This search goes through 10 crystals that contain lutetium one at a time, calculating the band gap with PBE in Quantum ESPRESSO, until one reaches 1.3 eV within 0.2 eV. For each candidate, the formation energy from earlier calculations is as follows:

| candidate | formation energy (eV/atom) |
|---|---|
| LuSc6AlN8 (Pmm2) | -1.790 |
| LuTiAl2O6 (P4/mmm) | -2.665 |
| LuYO3 (I4/mcm) | -3.275 |
| LuYO3 (R-3c) | -3.459 |
| LaLuY2O6 (P3m1) | -3.461 |
| Li2LuMg (Heusler) | 0.102 |
| LuScAl2O6 (Fm-3m) | -2.969 |
| LuInO3 (P6_3/mmc) | -2.541 |
| LaLuTa2O8 (P2) | -3.238 |
| Lu2TaNbO8 (P2) | -3.234 |

Earlier results for crystals that contain lutetium suggest that the band gap is mostly smaller where the formation energy is higher, and the search uses this as a guide.

The search starts with Li2LuMg, giving 0.0 eV.

The value is too low, so the next candidate, LuSc6AlN8, has a lower formation energy (-1.790 eV/atom). It yields 0.2 eV.

That is too low, so next is a crystal with a lower formation energy: LuInO3, at -2.541 eV/atom. It gives 2.0 eV.

The closest result was 2.0 eV, obtained for LuInO3. That is not close enough, as the results and the guiding rule indicate a formation energy between -2.541 eV/atom and -1.790 eV/atom, and no candidate left untried lies in that range. The search therefore closes without a result.